Here 11 crystals that contain carbon are screened for an effective electron mass of 1.01 mₑ, within 0.03 mₑ. The effective electron mass of each candidate is computed separately with PBE in CP2K. For each candidate, the band gap is available from earlier calculations. The table that follows gives these values.

```
candidate   structure  band gap (eV)
TaGaC2            R3m          0.590
SiCO4            P2_1          5.824
MgAl2C2         P-3m1          1.753
Na2MgC2O6         R-3          4.448
Si2CO6           C222          6.742
NaLuC4             Cm          2.375
TiSiC2            R3m          1.283
Si2SnCO8           P3          2.537
SiPbC2            R3m          0.683
VGaC2             R3m          0.499
Si2GePb3C6       P31m          0.976
```

Earlier results for crystals that contain carbon point to a relation between band gap and effective electron mass. A larger band gap mostly comes with a larger effective electron mass. The search is guided by this relation. The first candidate is MgAl2C2. Its effective electron mass comes out as 0.35 mₑ. Being below the target, this calls for a candidate with a larger band gap. SiCO4, at 5.824 eV, gives 1.00 mₑ. The target was 1.01 mₑ, and this result lies within the tolerance. This crystal is therefore the one that was sought.